For AlCuO2 (P6_3/mmc), we look for the biaxial strain in the (11-20) plane at which the maximum zone-centre phonon frequency without LO shift comes to 897 cm⁻¹, allowing a deviation of 3 cm⁻¹. Each run uses r2SCAN in the unnamed plane-wave code. Calculations are available only at the following settings: -3.6, -2.4, -1.2 and 0 %.

To start, we try 0 %, which gives 862 cm⁻¹.

Here the first result is too low, and it came from an extreme setting. That leaves settings on one side only. Taking -1.2 % next, we obtain 880 cm⁻¹.

The linear estimate from the last two runs is about -2.3 %. Taking the nearest setting, -2.4 %, we find 899 cm⁻¹.

Since this result is within the tolerance of the target, no further run is needed.